**Searching crystals of two elements for a crystal with the wanted longitudinal speed of sound**

You want to know which of 11 crystals of two elements comes to a longitudinal speed of sound of 6.244 km/s, give or take 0.100 km/s. I work through them one at a time with r2SCAN in VASP 6.6.1.

Each candidate's mean atomic mass, already known beforehand, is in the table below.

| candidate | structure | mean atomic mass (u) |
|---|---|---|
| AlP | wurtzite | 29 |
| NbSi | Cmmm | 60 |
| AlPt | P2_13 | 111 |
| SiSe2 | I-42d | 62 |
| TaPd | P4/mmm | 144 |
| Pd3Ru | Cu3Au type | 105 |
| BaSi2 | P4_132 | 64 |
| TiAs | NiAs type | 61 |
| AuSi | NiAs type | 113 |
| CuBr | zinc blende | 72 |
| HfSe | NiAs type | 129 |

Earlier results for crystals of two elements show that those with a higher mean atomic mass mostly have a lower longitudinal speed of sound, and I use that to guide the choice.

The first candidate is CuBr, with a longitudinal speed of sound of 3.520 km/s. That is too low, so I take a crystal with a lower mean atomic mass next: AlP, whose mean atomic mass is 29 u. It gives 8.210 km/s. A linear estimate places the target at a mean atomic mass near 47 u. Among the remaining crystals, NbSi with 60 u is closest. It gives 6.679 km/s. From the last two results, a straight line gives about 69 u for the mean atomic mass. I take BaSi2 (64 u), the nearest candidate left, and get 5.087 km/s. The result falls short, so a crystal with a lower mean atomic mass comes next. For TiAs (61 u) I get 6.232 km/s. It falls within the tolerance, so this crystal is the one, found after five runs.